Screening crystals of three elements by density

Here we search 12 crystals of three elements for a density of 3.5 g/cm³, to within 0.3 g/cm³. Each candidate is calculated in turn with r2SCAN, using VASP 6.6.1.

Already known for all candidates is the mean atomic mass, listed below.

| candidate | mean atomic mass (u) |
|---|---|
| K2ICl (P4/mmm) | 60.14 |
| Al4Te3S (Pm-3m) | 65.35 |
| Zn6Se5S (Cm) | 68.27 |
| AlInP2 (P3m1) | 50.94 |
| Co3NiRu (R3m) | 67.31 |
| ZrInAu (half-Heusler) | 134.34 |
| TiGaAu (half-Heusler) | 104.85 |
| Mg2SiO4 (spinel) | 20.10 |
| KAgF3 (cubic perovskite) | 40.79 |
| Li6GaCu (P-6m2) | 21.86 |
| HfSn3O8 (C2/m) | 55.22 |
| Pd3Bi2Se2 (C2/m) | 127.88 |

Earlier results for crystals of three elements show that those with a higher mean atomic mass mostly have a higher density, which helps guide the choice.

The search opens with ZrInAu, and the result is 9.9 g/cm³.

Above target. Next is HfSn3O8, chosen for its lower mean atomic mass (55.22 u), and it gives 7.5 g/cm³.

That is too high, so a crystal with a lower mean atomic mass is next: Mg2SiO4, whose mean atomic mass is 20.10 u. It gives 3.6 g/cm³.

This is the crystal we were looking for, found after three runs.